**The biaxial strain in the (001) plane that gives TiO2 (Pnma) a chosen band gap**

The task is to find the biaxial strain in the (001) plane that brings the band gap of TiO2 (Pnma) to 2.990 eV, within 0.020 eV. Each run uses PBE in VASP. Only the settings -1.5, 0, +1.5 and +3 % are available for this search.

At 0 %, the first calculation gives 2.949 eV.

This is below the target. One run does not show which way to move, so a second run follows at +3 %. It gives 2.555 eV.

The last step went the wrong way, so the next run lies on the other side, at -1.5 %. It gives 3.045 eV.

The settings -1.5 % and 0 % are neighbours, and the target of 2.990 eV lies between their results, but neither result falls within the tolerance. The closest is 0 %, with 2.949 eV. A straight line between the two results reaches the target at about -0.6 %.